Among 12 crystals that contain antimony, we look for one whose effective hole mass is 1.7 mₑ, to within 0.1 mₑ. Each candidate is calculated in turn with PBE+D3(BJ), using GPAW.

We begin from the band gap of the candidates, available from earlier calculations and listed below.

```
candidate             band gap (eV)
CuSbPCl (P3m1)                 0.42
BiSbSe2I2 (P2_1/m)             1.26
Al2SbAs (Pmn2_1)               0.86
Sb2AsPS6 (Cm)                  1.20
BiSbTeSe2 (P2/m)               0.31
NbSbF8 (Cmmm)                  1.92
Sc2BiSbTe2Se4 (Cm)             0.41
Al3Ga3Sb3AsP2 (P31m)           0.31
Sb2AsPO8 (Pm)                  2.97
NbSbCl8 (Cmmm)                 0.78
TiSb2H2O6 (P-3m1)              2.36
In3SbSe4S2 (Cm)                0.45
```

For crystals that contain antimony, previous results indicate that the band gap and the effective hole mass tend to rise together, those with a larger band gap mostly having a larger effective hole mass. We use this to pick candidates.

1. First we calculate In3SbSe4S2, which gives 0.5 mₑ.
2. Since the value is too low, the next candidate is TiSb2H2O6, with a larger band gap of 2.36 eV. Its result is 2.4 mₑ.
3. A straight line through the last two points meets the target at a band gap of about 1.66 eV. The nearest candidate left, NbSbF8 with 1.92 eV, gives 1.7 mₑ.

The result meets the target of 1.7 mₑ within the tolerance, and this crystal is the one sought.